Here is a search problem. Which of these 16 crystals that contain barium has a formation energy of -3.073 eV/atom to within 0.100 eV/atom? We answer it with VASP 6.6.1 at the r2SCAN level, one candidate after another.

We already know the mean atomic mass of every candidate, as listed below.

```
candidate      structure  mean atomic mass (u)
Ba2AuAs          Heusler                 136.6
BaCuO2              Cmcm                  58.2
BaZr2PbO6          I-42m                  62.3
Ba2SrSi6N2O12         P3                  32.6
Ba2WMoO8             I-4                  56.9
Ba3Sr3GaBiO2       P-4m2                  98.6
Ba2PbBiO6           C2/m                  78.7
Ba2In2O5            Ima2                  64.9
Ba3CaZr4O12        P-42m                  50.4
BaCaTi2O6          Fm-3m                  36.9
BaAl2PbO6         P4/mmm                  49.4
BaTiTe3         P6_3/mmc                 113.6
BaPtPb             P2_13                 179.9
Ba3Zr2O7          I4/mmm                  58.9
Ba3Zr2SnO9          Cmmm                  57.1
Ba2PtGe3          P6/mmm                 114.6
```

For crystals that contain barium, earlier results show the mean atomic mass and the formation energy mostly rising together, so a higher mean atomic mass suggests a higher formation energy. That guides our choice.

1. The first candidate is BaPtPb. Its formation energy comes out as -0.772 eV/atom.
2. Too high a result points to a lower mean atomic mass, and Ba2PbBiO6, at 78.7 u, is calculated next, yielding -2.001 eV/atom.
3. That's above the target. Next is BaCaTi2O6, whose mean atomic mass is lower at 36.9 u, and it gives -3.419 eV/atom.
4. A linear estimate from the last two results suggests a mean atomic mass of roughly 47.1 u. We take BaAl2PbO6, whose mean atomic mass of 49.4 u is nearest, and get -2.419 eV/atom.

The search ends without finding a suitable crystal. By our rule and the values computed so far, the mean atomic mass should lie between 36.9 u and 49.4 u, yet none of the remaining candidates falls there. The closest result was for BaCaTi2O6, which gave -3.419 eV/atom.